The goal is to find which of 13 crystals of space group Cm that contain phosphorus has a minimum direct gap of 1.51 eV, within 0.10 eV. The minimum direct gap is calculated with PBE0@PBE in GPAW, one candidate at a time. These calculations start from structures that had already been relaxed with PBEsol. The mean atomic mass does not need to be calculated. The table lists it for every candidate.

| candidate | mean atomic mass (u) |
|---|---|
| Al2InAs2P | 58.3 |
| Ga5SbAs2P2 | 68.2 |
| Al2Ga3Sb3P2 | 69.0 |
| AlGa2AsP2 | 50.5 |
| NaPTeH2O3 | 28.9 |
| Al3Ga2InP6 | 43.4 |
| CsPTeH2O3 | 42.7 |
| Al5GaP6 | 32.5 |
| In7As3P4 | 82.3 |
| Ga6SbAs2P3 | 65.2 |
| GaInP2 | 61.6 |
| Al2GaAs2P | 50.8 |
| Al5GaP3N3 | 28.3 |

We use a trend to guide the search. For crystals of space group Cm that contain phosphorus, earlier results link a higher mean atomic mass to a smaller minimum direct gap in most cases. For the first run, I chose Al5GaP3N3. Its calculated minimum direct gap is 1.72 eV. Since the value is too high, the search moves to a higher mean atomic mass. The next candidate is Al5GaP6, with 32.5 u. It gives 3.34 eV. With Al5GaP6, the search moved in the wrong direction. This goes against the rule of thumb. Other things besides the mean atomic mass must matter. The next step follows. Since the value is too high, the search moves to a higher mean atomic mass. The next candidate is GaInP2, with 61.6 u. It gives 2.43 eV. The last result is above the target. So I looked for a higher mean atomic mass. In7As3P4 has a mean atomic mass of 82.3 u and gives 1.47 eV. The target of 1.51 eV is met within the tolerance. The search over crystals took four runs.